**Search over biaxial strain in the (001) plane for a prescribed band gap of ScAl4InN6 (Cm)**

The question is at which biaxial strain in the (001) plane the band gap of ScAl4InN6 (Cm) equals 3.14 eV, to within 0.04 eV. It is answered by PBE calculations carried out in CP2K 2026.2. Runs are available only at the following settings: -3, -1.5, 0, +1.5 and +3 %.

Run 1, at 0 %: 2.80 eV. The value is too low, and the direction of change is not yet known. A second run at −3 % gives 3.16 eV. The search is terminated: the tolerance is satisfied after two runs.